Which of 10 crystals with the Heusler structure has an elastic constant C11 of 68 GPa, within 3 GPa? The elastic constant C11 is calculated with PBE in SIESTA, one candidate at a time. Below is the formation energy for each candidate, as found in earlier calculations.

```
candidate  formation energy (eV/atom)
LiAl2Rh                         -0.70
TiAlRu2                         -0.77
Li2LaSn                         -0.49
Zn2CdAg                          0.01
Li2LaAl                         -0.19
Li2InCu                         -0.13
Li2LaIn                         -0.33
Li2LaGa                         -0.28
LuMgZn2                         -0.36
LiMg2Pt                         -0.62
```

The choice is guided by earlier results for crystals with the Heusler structure: where the formation energy is higher, the elastic constant C11 is mostly lower. For Li2LaSn, the first candidate, the elastic constant C11 comes out as 86 GPa. Since the value is too high, LuMgZn2 is tried next for its higher formation energy of -0.36 eV/atom. It gives 120 GPa. Contrary to the guide, LuMgZn2 moves the result away from the target. Other factors besides the formation energy matter here. The search continues. Since the value is too high, Li2InCu is tried next for its higher formation energy of -0.13 eV/atom. It gives 53 GPa. A linear estimate from the last two results gives a formation energy of about -0.18 eV/atom. The closest remaining candidate is Li2LaAl, with -0.19 eV/atom. It gives 70 GPa. A match. Search finished after four runs.